## A target effective electron mass among crystals that contain oxygen

The search covers 10 crystals that contain oxygen, looking for an effective electron mass of 0.64 mₑ give or take 0.02 mₑ. Each candidate is calculated in turn, with PBE in SIESTA. Geometries come from an earlier relaxation with PBEsol.

Earlier calculations give the minimum direct gap of each candidate, as listed below.

```
candidate           minimum direct gap (eV)
La2ScAlO6 (P4/mmm)                    2.946
Ba2TiSnO6 (Fm-3m)                     2.893
Zr3HfO8 (Amm2)                        4.154
CaHf2PbO6 (P4/mmm)                    3.495
Sc2AlGaO6 (Cm)                        2.861
ZrSi2GeO8 (P3m1)                      4.088
Ta2ZnCdO7 (Imma)                      2.296
Mg2HfTiO6 (Fm-3m)                     1.189
Al2O3 (R-3c)                          6.129
Al2Ga2GeO8 (C2/m)                     3.017
```

Earlier results for crystals that contain oxygen show that those with a larger minimum direct gap mostly have a larger effective electron mass. This guides the choice here, though the rule is drawn from crystals that contain oxygen only.

1. Ta2ZnCdO7 is calculated first and gives 0.31 mₑ.
2. Too low. The next candidate should have a larger minimum direct gap, so Zr3HfO8 (4.154 eV) is tried. It gives 0.80 mₑ.
3. A straight line through the last two results puts the target at a minimum direct gap of about 3.547 eV. Of those left, CaHf2PbO6 comes nearest (3.495 eV) and gives 0.63 mₑ.

This is the crystal that was looked for, so the search ends here.